Which of these 10 crystals that contain magnesium has a band gap of 1.80 eV? We accept anything within 0.10 eV and check candidates one by one with HSE06 calculations in VASP.

The table below lists the mean nearest-neighbour distance for each candidate, taken from earlier calculations.

\begin{tabular}{lr}
\hline
candidate & mean nearest-neighbour distance (Å) \\
\hline
MgHg2Te3 (P3m1) & 2.821 \\
MgZnC2N4 (I2\_12\_12\_1) & 1.422 \\
Ca2MgPN (P4/mmm) & 2.404 \\
KMg4As2P (P4/mmm) & 2.757 \\
MgZnO2 (Pmc2\_1) & 1.969 \\
Mg5TeSe4 (I4/m) & 2.684 \\
MgScNO (P4/mmm) & 2.180 \\
MgZrTlIr (F-43m) & 2.866 \\
Mg2AlAgS4 (I-42m) & 2.345 \\
Mg2AsP7 (P1) & 2.274 \\
\hline
\end{tabular}

To choose the next candidate, we lean on earlier results for crystals that contain magnesium, which show that those with a larger mean nearest-neighbour distance mostly have a smaller band gap. We begin with MgZnC2N4. The calculation gives 5.06 eV. The result exceeds the target, so a larger mean nearest-neighbour distance is needed. Mg2AlAgS4 has 2.345 Å and gives 3.55 eV. The result exceeds the target. The next choice, MgZrTlIr, has a larger mean nearest-neighbour distance of 2.866 Å and gives 1.02 eV. Linearly, the last two results point to a mean nearest-neighbour distance near 2.705 Å. The closest candidate still open is Mg5TeSe4 at 2.684 Å, which gives 2.25 eV. A straight line through the last two results puts the target at a mean nearest-neighbour distance of about 2.751 Å. Of the crystals left, KMg4As2P comes closest with 2.757 Å, and it gives 1.81 eV. That matches the target of 1.80 eV, and we can stop after five runs.